The task is to find the shear strain between [110] and [001] at which KNaH2 (P4/mmm) has a minimum optical phonon frequency of 73.98 cm⁻¹, allowing a deviation of 1.00 cm⁻¹. To do so, we perform calculations with BLYP+D3(BJ) in SIESTA. It should be kept in mind that runs are possible at 0, +1.5, +3 and +4.5 % and at no other settings.

We begin at 0 % and obtain 84.38 cm⁻¹. Since the first run sat at the edge of the available settings and its value was too high, the remaining settings all lie on one side. Of these, +1.5 % is tried next and gives 80.89 cm⁻¹.

The last two runs define a straight line, which crosses the target at approximately +4.5 %. At the nearest available setting, +4.5 %, we obtain 61.11 cm⁻¹. If we draw a straight line through the last two runs, it meets the target at roughly +2.5 %. We therefore take the nearest available setting, +3 %, and obtain 74.21 cm⁻¹. The result meets the target of 73.98 cm⁻¹ within the tolerance, and no further runs are needed.